At what strain along [110] under uniaxial stress does the volume per atom of NbAlPb2O6 (P4/mmm) come to 12.698 Å³, give or take 0.009 Å³? This search answers the question with PBE calculations run in VASP. Runs are available at 0, +1, +2 and +3 % and at no other settings.

We begin at 0 % and obtain 12.527 Å³. The value obtained so far is too low. Since stretching a crystal usually gives it more volume, the next run uses +2 %, which gives 12.643 Å³.

A straight line through the last two runs reaches the target at about +2.9 %. The nearest available setting is +3 %, which gives 12.703 Å³. This is within the tolerance, so the search is complete.